Using MACE-MPA-0 in MACE, we calculate the maximum zone-centre phonon frequency without LO shift of 12 crystals that contain copper one by one until a value of 711 cm⁻¹, within 20 cm⁻¹, turns up. Earlier calculations give the following values of volume per atom for the candidates:

```
candidate   structure  volume per atom (Å³)
CoCu2        fluorite                14.620
CoCuSn8          C222                23.488
SrCu7O12         Im-3                10.117
In2CuSn2         C2/c                24.140
CuPdIr4        P4/mmm                16.913
Cu3SbS4         P-43m                19.943
GaCu2BS4        I-42m                16.597
Ni3CuSn2         Immm                14.904
Ba2ScCu3O7       Pmmm                13.362
InCuSi2O6          R3                10.237
LuCoCuP2        I-4m2                13.850
CoCu             C2/m                11.452
```

Among crystals that contain copper, a larger volume per atom has mostly gone with a lower maximum zone-centre phonon frequency without LO shift in earlier results, and this guides which candidate we try.

The first candidate is In2CuSn2, with a maximum zone-centre phonon frequency without LO shift of 145 cm⁻¹. That's too low, so next is a crystal with a smaller volume per atom: InCuSi2O6, at 10.237 Å³. It gives 725 cm⁻¹. This crystal meets the target, and the search ends after two runs.